### Locating a crystal with a given formation energy among crystals that contain potassium

Using PBE in CP2K 2026.2, we calculate the formation energy of 15 crystals that contain potassium one at a time until one comes to -1.6749 eV/atom, within 0.0800 eV/atom. The following table collects the mean nearest-neighbour distance of the candidates, as found in earlier calculations.

| candidate | mean nearest-neighbour distance (Å) |
|---|---|
| KScCuO3 (Imm2) | 2.011 |
| KLaCl4 (R-3m) | 2.936 |
| KNa2SbI6 (P4/m) | 3.171 |
| K2NaCl3 (P-3m1) | 3.046 |
| KLiTa2O6 (Cmmm) | 2.141 |
| KNaPbN2 (P-4m2) | 2.495 |
| K2LaYTe4 (C2/m) | 3.249 |
| K2NaTaNb2O9 (Pm) | 2.069 |
| K2ZrWO6 (P4/mmm) | 2.142 |
| K3NaCr2O8 (P-3m1) | 1.944 |
| KTiSO (Pmm2) | 2.237 |
| KNbO3 (cubic perovskite) | 2.182 |
| K2Pt4Se3S3 (Cm) | 2.555 |
| KBa4P3O (I4/mcm) | 2.707 |
| K2PtBr6 (Fm-3m) | 2.785 |

Earlier results for crystals that contain potassium show that those with a larger mean nearest-neighbour distance mostly have a higher formation energy. This guides the choice of the next candidate.

Our first choice is K2NaTaNb2O9. Its formation energy is -2.5792 eV/atom. The value is below the target, so we turn to a crystal with a larger mean nearest-neighbour distance. For K2Pt4Se3S3, at 2.555 Å, the result is -0.6706 eV/atom. The linear estimate from the last two results places the target near a mean nearest-neighbour distance of 2.299 Å. The closest remaining candidate is KTiSO, at 2.237 Å, which yields -1.6689 eV/atom. This is the crystal we were looking for, and the search ends here.